Among 10 crystals that contain vanadium, we search for one with a maximum atomic spin moment of 1.33 μB within 0.02 μB, calculating each candidate separately with r2SCAN+D3(BJ) in VASP 6.6.1.

Earlier calculations give the following values of mean nearest-neighbour distance for the candidates.

```
candidate          mean nearest-neighbour distance (Å)
VSnSe2S2 (P3m1)                                   2.52
VSnSe4 (P2/m)                                     2.56
VI2Cl2 (Cmmm)                                     2.43
V3SnSe8 (P-3m1)                                   2.53
VSe2 (CdI2 type)                                  2.47
VPt2Te3Se3 (P3m1)                                 2.59
VF4 (P2_1/c)                                      1.81
Hf2VTe2S4 (C2/m)                                  2.55
V2WSe4S2 (P3m1)                                   2.46
Zr2TiVS8 (P-3m1)                                  2.48
```

Earlier results for crystals that contain vanadium show that those with a larger mean nearest-neighbour distance mostly have a larger maximum atomic spin moment. This was used to guide the choice of the next candidate.

Starting with VF4, the calculated maximum atomic spin moment is 1.01 μB.

Too low, so a crystal with a larger mean nearest-neighbour distance is tried: VI2Cl2, at 2.43 Å, which gives 1.19 μB.

The value lies below the target. The next candidate, Hf2VTe2S4, has a larger mean nearest-neighbour distance of 2.55 Å and gives 1.58 μB.

The last two results give a linear estimate of about 2.47 Å for the mean nearest-neighbour distance. Among the candidates left, VSe2 is closest with 2.47 Å, and its result is 1.32 μB.

The result matches the target of 1.33 μB within the tolerance, so this crystal is the one sought.